# Screening crystals of space group P4/mmm that contain bromine by bulk modulus

To find which of 11 crystals of space group P4/mmm that contain bromine reaches a bulk modulus of 43 GPa (within 1 GPa), I calculated candidates one after the other using PET-OMAD-S in UPET 0.3.1. Earlier calculations already give the formation energy of every candidate, listed below.

```
candidate	formation energy (eV/atom)
Sr2AgCBr	-0.4293
CsHgIBr2	-1.0531
La2GaBiBr3	-1.0638
SrLi4Se2Br2	-1.4833
K2IBr	-1.6972
Mg2PbPBr3	-0.8986
Rb2IBr	-1.7087
Rb3I2Br	-1.6540
Cs2CuAsBr6	-1.0576
K2PdBr4	-1.2668
Cs2IBr	-1.7646
```

Among crystals of space group P4/mmm that contain bromine, a higher formation energy has mostly gone with a higher bulk modulus in earlier results. That steered which candidate I picked next.

I started with K2IBr, which gave 13 GPa. That is too low, so the next candidate needed a higher formation energy: Mg2PbPBr3, with -0.8986 eV/atom. It gave 43 GPa. Since this is within the tolerance, this crystal is the answer, found after two runs.